The aim is to find, among 10 crystals that contain sulfur, a crystal whose band gap is 2.48 eV within 0.08 eV. We use HSE06@PBE in GPAW and calculate one candidate at a time. The crystal structures were relaxed beforehand with LDA. For guidance, the table below gives the known mean atomic mass of each candidate.

```
candidate     structure  mean atomic mass (u)
CdZnS2            P-4m2                  60.5
NaAg2PS4        P-42_1m                  49.7
Mg3SeS2           P-3m1                  36.0
ZrHfS4            P-4m2                  66.3
Zn4CdSe2S3          R3m                  62.8
ZrSO              P2_13                  46.4
Zn5CdHg2S8           Pm                  68.6
MgZnCd4Se3S3         Pm                  72.7
Cd4Te3S           P-43m                 108.1
ZnAlBS4             I-4                  33.1
```

For crystals that contain sulfur, earlier results suggest that as the mean atomic mass rises, the band gap tends to fall. That helps in choosing which candidate to try.

For MgZnCd4Se3S3, the first candidate, the band gap is 2.08 eV. That falls short. A crystal with a lower mean atomic mass is next, namely Zn4CdSe2S3 at 62.8 u, giving 2.48 eV. This crystal is the one we were looking for.